## Crystals of three elements: selection of a crystal with a given bulk modulus

For 12 crystals of three elements, the task is to find one whose bulk modulus equals 49 GPa within 7 GPa, by calculating the bulk modulus of single candidates in UPET 0.3.1 with PET-OMAD-S.

The following values of mean nearest-neighbour distance were taken from earlier calculations on the candidates.

```
candidate     structure  mean nearest-neighbour distance (Å)
Li3ScPd4          Im-3m                                 2.63
GeSn3Sb4          P-3m1                                 2.99
Nb3B2C             Amm2                                 1.96
VRuSi      half-Heusler                                 2.45
Sn2NCl             R-3m                                 2.61
LaY3Se4           Pm-3m                                 2.89
Sn3TeSe2          P-3m1                                 3.01
LiAl2Pd         Heusler                                 2.62
MgHgTe2           P-4m2                                 2.80
BaGe2Pb            C2/m                                 2.98
NbPtSi2            Pmmm                                 2.66
Rb4ICl3           Pm-3m                                 3.40
```

In earlier results for crystals of three elements, the mean nearest-neighbour distance and the bulk modulus mostly move in opposite directions: a larger mean nearest-neighbour distance goes with a lower bulk modulus. This trend is used in selecting the next candidate. A first calculation for LiAl2Pd gave a bulk modulus of 103 GPa. As the last result is too high, LaY3Se4, with a larger mean nearest-neighbour distance (2.89 Å), was calculated next and gave 82 GPa. Joining the last two results by a straight line, the target corresponds to a mean nearest-neighbour distance of approximately 3.31 Å. The calculation for Rb4ICl3, the nearest remaining candidate at 3.40 Å, gave 14 GPa. A straight line through the last two results put the target at a mean nearest-neighbour distance of about 3.14 Å. Of the remaining candidates, Sn3TeSe2 came nearest (3.01 Å) and gave 46 GPa. This crystal reproduces 49 GPa within the tolerance and is therefore the one that was looked for.